Using r2SCAN in VASP 6.6.1, we search for the strain along [010] under uniaxial stress at which the density of TiW3 (C2/m) equals 15.679 g/cm³, give or take 0.010 g/cm³. Since calculations could be done at -2, -1, 0, +1 and +2 % only, the question must be answered among these values.

The search opens with a run at 0 %, which gives 15.629 g/cm³.

The value so far is too low. Since stretching a crystal usually lowers its density, the next setting to try is −1 %, which gives 15.678 g/cm³. Since this is within the tolerance of the target value, the search is complete after two runs.